Calculations with UPET, using PET-OMat-S, are employed to determine the biaxial strain in the (001) plane at which the mean nearest-neighbour distance of Co3Ni5B4 (Amm2) equals 2.0679 Å to within 0.0010 Å. Calculations are, however, available only at -3, -2, -1 and 0 %, so the answer must be drawn from these settings alone.

A first calculation at 0 % produces 2.0867 Å. -1 % is the setting taken next. The reasoning is straightforward: the value is at present too high, and stretching a crystal usually moves its atoms apart. At -1 % the calculation gives 2.0796 Å. A straight line through the last two runs reaches the target at about -2.6 %. The nearest available setting is -3 %, which gives 2.0654 Å. The target lies between the results at -3 % and -1 %, so the next run is at -2 %, between the two. It gives 2.0724 Å. The search ends without success. Settings -3 % and -2 % are adjacent and bracket the target of 2.0679 Å, yet both results fall outside the tolerance. Of these, -3 % comes closest, giving 2.0654 Å, and a straight line between the two results would meet the target at roughly -2.6 %.